# Determination of the biaxial strain in its plane at which Ta2PdS6 (single layer) attains a specified mean nearest-neighbour distance

This record addresses the following question: at which biaxial strain in its plane does the mean nearest-neighbour distance of Ta2PdS6 (single layer) reach 2.3837 Å, within 0.0009 Å? The answer is determined by calculations with LDA in GPAW. Calculations are available only at the following settings: 0, +0.8, +1.6 and +3.2 %.

Starting at 0 %, the value obtained is 2.3751 Å. As stretching a crystal usually moves its atoms apart, and the value obtained so far was too low, the search continued with +1.6 %. The result was 2.3834 Å. The result is close enough to 2.3837 Å, so no further runs are needed. The search took two runs.